The task was to find, by calculation with PBEsol in VASP 6.6.1, the biaxial strain in the (010) plane at which Ga5SbAs4 (Imm2) has a volume per atom of 23.885 Å³ within 0.040 Å³. I should say that runs are possible at 0, +0.5, +1 and +1.5 % and at nothing in between.

The first setting tried was +0.5 %, and it gave 23.955 Å³. Up to now the value is too high. It is known that stretching a crystal usually gives it more volume. Following that, the search moves on to 0 %, where the result is 23.778 Å³. The closest result comes from +0.5 %, at 23.955 Å³, and it still lies outside the tolerance. The target of 23.885 Å³ sits between the results for 0 % and +0.5 %, two neighbouring settings, and a straight line between those results would reach it at about +0.30 %.